The question addressed here is which biaxial strain in the (001) plane yields a mean nearest-neighbour distance of 2.295 Å for CrP (Pnma), within 0.001 Å. It is answered by r2SCAN calculations in VASP. Runs are possible at -0.75, 0, +0.75 and +1.5 % only, and no other settings were considered.

At -0.75 %, a value of 2.289 Å is obtained. The last value was found to be too low. This points to the side of 0 %, because stretching a crystal usually moves its atoms apart, and a value of 2.295 Å was obtained with that setting. The result therefore agrees with the target of 2.295 Å within the tolerance, so no further runs were made. In total, two runs were required.